Problem: determine the pressure that gives Zn3HgS4 (Pm) a density of 5.64 g/cm³ ± 0.02 g/cm³. Method: PET-MAD-S 1.6+D3(BJ), as run in UPET. Calculations are available only at the following settings: 0, 1.5, 3, 4.5 and 6 GPa.

A first calculation at 0 GPa gives 5.25 g/cm³. So far the value is too low. It is known that pressure raises the density. The search therefore moves to 1.5 GPa, with the result 5.36 g/cm³. A straight line through the last two points puts the target near 5.3 GPa. We run at 6 GPa, the nearest available setting, and obtain 5.64 g/cm³. The result lies within the tolerance of the target value, and the search stops after three runs.